We look for the biaxial strain in the (100) plane that brings the band gap of HfTi3O8 (Cm) to 2.642 eV, with a tolerance of 0.030 eV. The calculations use r2SCAN as implemented in the unnamed plane-wave code. The crystal structures had been relaxed beforehand with PBEsol. Runs can be carried out at -2, -1, 0, +1 and +2 % but not in between or beyond these settings.

We start at 0 %, which gives 2.461 eV. That falls short of the target, but with one point we cannot say which way to move. A run at -1 % gives 2.655 eV. Since this lies within the tolerance, no further runs are needed.